Among 9 crystals of space group R32, the aim is to find a crystal with a band gap of 2.421 eV, within 0.100 eV. Each candidate is calculated in turn, using PBE in Quantum ESPRESSO. Structural relaxation was carried out earlier with PBEsol, and the relaxed structures served as input for these calculations. The table below gives the mean atomic mass of each candidate, which is available before the search begins.

| candidate | mean atomic mass (u) |
|---|---|
| KLiNb2Se6 | 70.57 |
| MgSnO3 | 38.20 |
| RbLiTa2O6 | 55.03 |
| GaInO3 | 46.51 |
| LaScAl2O6 | 33.38 |
| MgHfO3 | 50.16 |
| Sc3BiO6 | 43.98 |
| LaAl2BiO6 | 49.78 |
| ZrPbBi2O6 | 81.24 |

In earlier results for crystals of space group R32, crystals whose mean atomic mass is higher mostly have a band gap that is smaller, which serves as a guide for the selection.

The first calculation, for MgHfO3, yields 4.900 eV. This is too high, so the next candidate should have a higher mean atomic mass. The choice is ZrPbBi2O6, whose mean atomic mass is 81.24 u, and it gives 1.073 eV. A straight line through the last two results puts the target at a mean atomic mass of about 70.29 u. Of the remaining candidates, KLiNb2Se6 comes closest with 70.57 u, and it gives 0.000 eV. Here the rule of thumb fails: KLiNb2Se6 moves the result away from the target, showing that the mean atomic mass alone does not determine it. The workflow continues with another candidate. Since the result lies below the target, a crystal with a lower mean atomic mass is taken next: RbLiTa2O6, at 55.03 u, which gives 2.426 eV. With this value the crystal meets the requirement, and no further candidates need to be calculated.